# Selecting one of the crystals of space group R32 by formation energy

Using SIESTA 5.4.2 with PBE, the formation energy is calculated for candidates from 8 crystals of space group R32, one at a time, until one reaches -0.857 eV/atom within 0.090 eV/atom. Earlier calculations give the following values of mean nearest-neighbour distance for the candidates.

| candidate | mean nearest-neighbour distance (Å) |
|---|---|
| Sc4Se3O3 | 2.311 |
| CaLaSn2O6 | 2.211 |
| Ba2Au3Sb3O8 | 2.319 |
| BaLaSn2O6 | 2.251 |
| Li5As | 2.778 |
| Mg5Au | 3.040 |
| Mg5Pb | 3.216 |
| Zn5In | 2.662 |

For crystals of space group R32, previous results indicate that the formation energy is mostly higher where the mean nearest-neighbour distance is larger, and the search makes use of this.

A first calculation, for Zn5In, returns 0.129 eV/atom. This is too high, so a crystal with a smaller mean nearest-neighbour distance comes next: Sc4Se3O3, whose mean nearest-neighbour distance is 2.311 Å. It gives -2.435 eV/atom. The result lies below the target. The next choice, Ba2Au3Sb3O8, has a larger mean nearest-neighbour distance of 2.319 Å and gives -1.046 eV/atom. No crystal meeting the requirement was identified. The results gathered so far, together with the selection rule, indicate a mean nearest-neighbour distance in the range 2.319 Å to 2.662 Å. There is no untried candidate in that range. Of the crystals examined, Ba2Au3Sb3O8 came nearest, at -1.046 eV/atom.